We require the biaxial strain in the (0001) plane that brings the electronic permittivity of AlGaO3 (R3c) to 3.822 (tolerance 0.008). Runs were made with VASP at the LDA level. The settings that can be calculated are 0, +1.2, +2.4 and +3.6 %. Values in between cannot be run.

A first calculation at 0 % yields 3.725.

Because the first setting was at the edge of the range and its value was too low, the remaining settings all lie in one direction. +2.4 % follows and returns 3.827.

The value falls within tolerance, which concludes the search after two runs.